We sought the biaxial strain in the (001) plane at which the volume per atom of TaNbRh6 (P4/mmm) reaches 14.26 Å³ to within 0.04 Å³, using r2SCAN calculations in VASP 6.6.1. Runs are available at -4.5, -3, -1.5 and 0 % and at no other settings.

The first calculation, at 0 %, gave 14.48 Å³. The next setting, -3 %, was selected on physical grounds: the value so far was too high, and stretching a crystal usually gives it more volume. This run gave 14.00 Å³. The last two results, joined by a straight line, point to about -1.4 %. A calculation at the nearest available setting, -1.5 %, gave 14.24 Å³. With this value inside the tolerance, the search was concluded.